Search over pressure for a given volume per atom of ZnS (zinc blende)

Task: set the pressure so that the volume per atom of ZnS (zinc blende) is 19.8 Å³, within 0.1 Å³. Method: SevenNet-l3i5. Program: SevenNet 0.13.0. Only the settings 0, 1.5, 3 and 6 GPa can be computed.

Start at 0 GPa. The run gives 20.2 Å³. Result so far: too high. From physics, pressure lowers the volume per atom. The search therefore continues with 1.5 GPa, which gives 19.8 Å³. This matches 19.8 Å³ within the tolerance. The search stops after two runs.